At which pressure does the lattice parameter a of MnO2 (P4_2nm) come to 4.3536 Å, within 0.0040 Å? This is determined below with PBE in the unnamed plane-wave code. The settings considered here are restricted to 0, 4, 8 and 12 GPa.

The search is begun at 0 GPa, where 4.4339 Å is found. It is known that pressure usually shortens the lattice parameters. With the current value too high, the calculation was therefore repeated at 8 GPa, which yielded 4.3800 Å. A straight line through the last two runs reaches the target at about 11.9 GPa. The nearest available setting, 12 GPa, gives 4.3563 Å. The target is thus reached within the tolerance, and the search was completed after three runs.